Aim: find the shear strain between [11-20] and [1-100] at which InFe2Co4Sb (R-3m) has a mean nearest-neighbour distance of 2.53 Å, within 0.01 Å. Method: MACE-MPA-0, run in MACE 0.3.16. The available settings are 0, +2.25, +4.5 and +6.75 %, and no others.

At +6.75 %, the first calculation gives 2.49 Å. Since the first run sat at the edge of the available settings and its value was too low, the remaining settings all lie on one side. Of these, +4.5 % is tried next and gives 2.51 Å.

Drawing a straight line through the last two results puts the target near +2.2 %. At +2.25 %, the nearest available, the value is 2.53 Å. The result is within the tolerance. The search is complete after three runs.